The task in this exercise is to find the pressure that brings the lattice parameter a of Sb (R-3m) to 4.244 Å, to within 0.002 Å, using LDA as implemented in GPAW. Calculations are available only at the following settings: 0, 0.5, 1 and 2 GPa.

Starting at 0 GPa, the calculation yields 4.282 Å. The value so far is too high. Because pressure usually shortens the lattice parameters, the next setting should lie on the side this indicates, so we try 0.5 GPa. It gives 4.272 Å.

The linear estimate from the last two runs is about 1.90 GPa. Taking the nearest setting, 2 GPa, we find 4.244 Å. Here the result meets the target within the tolerance, and the search is complete after three runs.